The search covers 9 crystals that contain indium. Its aim is an effective hole mass of 0.29 mₑ, within 0.06 mₑ. Each step is one calculation with PBEsol in VASP.

The table below lists one value per candidate. That value is the minimum direct gap, taken from earlier calculations.

```
candidate	structure	minimum direct gap (eV)
ScIn3N4	Pm	0.71
InAlN2	P-3m1	1.49
YSc2InN4	R3m	1.48
Al3Ga2In2Sb7	I-4m2	0.40
Rb2ScInSe4	I-42m	2.24
Al5InSb6	P31m	0.82
InNi2PO6	R3	1.04
Al3In2Sb2As3	Cm	0.57
AlInP2	F-43m	1.18
```

The choice of candidate follows a rule for crystals that contain indium. In earlier results, a larger minimum direct gap mostly came with a larger effective hole mass.

1. The calculation for Al3In2Sb2As3 comes first. Its effective hole mass is 0.11 mₑ.
2. The value is too low. The search moves to a larger minimum direct gap. For ScIn3N4, with 0.71 eV, the result is 0.32 mₑ.

With this result the search is complete after two runs. This crystal is the answer.